Which of 12 crystals of space group Fd-3m has a volume per atom of 12.9 Å³, within 0.9 Å³? To find out, we calculate the volume per atom with PBE in VASP, one candidate at a time.

For each candidate we already know the mean atomic mass, as the following table shows.

```
candidate	mean atomic mass (u)
Ca4PO	34.55
Zn2BF	40.14
GaMo	82.84
TlB	107.59
InAs	94.87
BO	13.40
RbOs	137.85
SnTe3	125.38
ZnC3	25.35
TeO	71.80
C	12.01
SiO2	20.03
```

A useful guide here comes from earlier results for crystals of space group Fd-3m. In these, a higher mean atomic mass is mostly found together with a larger volume per atom, and we chose candidates accordingly. We start with InAs. Its volume per atom is 22.7 Å³. That is too high. The next candidate should have a lower mean atomic mass, so we choose TeO, with 71.80 u, and obtain 16.3 Å³. We need to bring the value down, so the next crystal should have a lower mean atomic mass. We pick Zn2BF (40.14 u) and get 23.8 Å³. Against the rule of thumb, Zn2BF takes us further from the target. The mean atomic mass is clearly not the whole story, but the search goes on. Since we are above the target, we look for a lower mean atomic mass. For C it is 12.01 u, and the result is 13.2 Å³. This is the crystal we were looking for, so the search ends here after four runs.